**Screening crystals of space group Pmm2 that contain arsenic for a target band gap**

Which of 9 crystals of space group Pmm2 that contain arsenic has a band gap of 0.8 eV, within 0.1 eV? The band gap is calculated with HSE06 in VASP, one candidate at a time. Structures were relaxed beforehand with PBE.

The candidates and their known mean atomic mass:

```
candidate	mean atomic mass (u)
Al3GaAsP3	39.8
AlGaIn2As4	78.3
Ca2Ag2SbAs	82.1
InBSbAs	80.6
CaMgAsI	66.6
Al2In2AsP3	56.4
Al4SbAs3	56.8
Al3InSb2AsP	68.1
Al3InAsP3	45.5
```

Among crystals of space group Pmm2 that contain arsenic, a higher mean atomic mass has mostly gone with a smaller band gap in earlier results, and the search uses this.

Al3GaAsP3 comes first and gives 2.1 eV. Above the target. Next is Al3InSb2AsP, whose mean atomic mass is higher at 68.1 u, with a result of 1.1 eV. From the last two results, a linear estimate puts the target near a mean atomic mass of 76.6 u. The next candidate is therefore AlGaIn2As4, with 78.3 u. It gives 0.8 eV. That is the crystal sought. Search complete after three runs.